# Matching a required density of states near the Fermi level within a set of crystals that contain scandium

Among 8 crystals that contain scandium, a crystal with a density of states near the Fermi level of 0.72 states/eV per atom (tolerance 0.05 states/eV per atom) was sought. Each candidate was calculated in turn with PBE in VASP.

Earlier calculations had given the following values of mean nearest-neighbour distance for the candidates.

```
candidate     structure  mean nearest-neighbour distance (Å)
ScTaGe2S6         Fm-3m                                2.608
CaLa2Sc           P-3m1                                3.497
Sc2Pb          P6_3/mmc                                3.017
ScSb          rock salt                                2.945
ScAu2       cubic Laves                                2.917
LiSc2Ga2         P4/mbm                                2.725
ScAlAu     half-Heusler                                2.744
Sc2TiAgN4         P-6m2                                2.065
```

The candidates were ordered using a trend found in earlier results for crystals that contain scandium: those with a larger mean nearest-neighbour distance mostly had a higher density of states near the Fermi level.

CaLa2Sc was calculated first. Its density of states near the Fermi level came out at 1.46 states/eV per atom. The value was above the target. Sc2Pb followed, with a smaller mean nearest-neighbour distance of 3.017 Å, and yielded 1.69 states/eV per atom. For Sc2Pb, the value went the wrong way despite the mean nearest-neighbour distance. Other factors evidently played a part, and the search went on. To bring the value down, a smaller mean nearest-neighbour distance was needed. ScTaGe2S6, at 2.608 Å, was calculated and returned 0.31 states/eV per atom. A linear estimate from the last two results placed the target near a mean nearest-neighbour distance of 2.730 Å. The closest remaining candidate, LiSc2Ga2 at 2.725 Å, returned 0.74 states/eV per atom. This crystal satisfied the criterion, and the search was closed.